The volume per atom of YSc5N6 (C2/m) is to be brought to 12.039 Å³, within 0.100 Å³. The required share of Sc replaced by Al is found by runs with PBE, done in VASP. Only the settings 0, 20, 60, 80 and 100 % are available for runs.

The search is started at 80 %. The result is 10.212 Å³. The value is too low. Which way to go cannot be told from one run. A second run at 100 % gives 9.564 Å³. A straight line through the last two results points to about 24 %. The closest available setting, 20 %, gives 11.666 Å³. The last two runs are joined by a straight line. It meets the target at about 6 %. At 0 %, the nearest setting, 12.075 Å³ is found. The target of 12.039 Å³ is therefore reached within the tolerance. The search stops here.